### Finding the pressure that gives WAsBr (P-6m2) the wanted lattice parameter a

We look for the pressure that gives WAsBr (P-6m2) a lattice parameter a of 3.0982 Å, within 0.0020 Å. Each run is a PBE+D3(BJ) calculation in VASP. You can run the calculation at 0, 1.5, 3 and 6 GPa, but at no other setting.

We start at 0 GPa. The result is 3.1239 Å.
The current value is too high. Because pressure usually shortens the lattice parameters, the next setting is 3 GPa. This run gives 3.0977 Å.
The result at 3 GPa is 3.0977 Å. This is close enough to 3.0982 Å, so we stop here.
Between the runs, interpolation gives exactly 3.0982 Å at about 2.94 GPa.